Target: a lattice parameter a of 4.6715 Å for In2BiSb (P4mm), within 0.0200 Å. The setting varied is share of In replaced by Al, and each run uses PBE+D3(BJ) in GPAW. Calculations are restricted to 0, 25, 50 and 75 %, with no values in between.

A first run at 25 % yields 4.7781 Å.

This is too high, and one run does not show which way to move, so a second run is made at 0 %. It gives 4.8548 Å.

From the last two runs, a linear estimate places the target at roughly 60 %. The run at 50 %, the nearest setting, yields 4.6828 Å.

That meets the target of 4.6715 Å within the tolerance, and the search stops after three runs.